Finding the biaxial strain in the (001) plane that gives Ni2SiGe (Pmc2_1) a chosen mean nearest-neighbour distance

Calculations with PBEsol in GPAW 26.7.0 are used to find the biaxial strain in the (001) plane at which the mean nearest-neighbour distance of Ni2SiGe (Pmc2_1) comes to 2.2935 Å, within 0.0006 Å. Only the settings -1.2, 0, +1.2 and +2.4 % are available for runs.

Starting at +1.2 %, the calculation gives 2.2978 Å. Here the value is too high, and stretching a crystal usually moves its atoms apart. This points to 0 % as the next setting, which yields 2.2931 Å. The target, 2.2935 Å, is reached within the tolerance, so the search ends. By interpolation between the runs, the setting for exactly 2.2935 Å is about +0.10 %.